Calculations with PBE in VASP are used to find the biaxial strain in the (001) plane at which the in-plane stress of GaIn5Sb4P2 (Cm) comes to −0.843 GPa, allowing a deviation of 0.200 GPa. The available settings are restricted to -2, -1, +1 and +2 %, and no intermediate values can be computed.

The search begins at +1 %, where the value obtained is 0.858 GPa. At this stage the result is too high. It is known that more stretching needs more tensile stress, and the search therefore moves to −1 %, where the value is −0.928 GPa. With −0.928 GPa at −1 %, the target is met after two runs.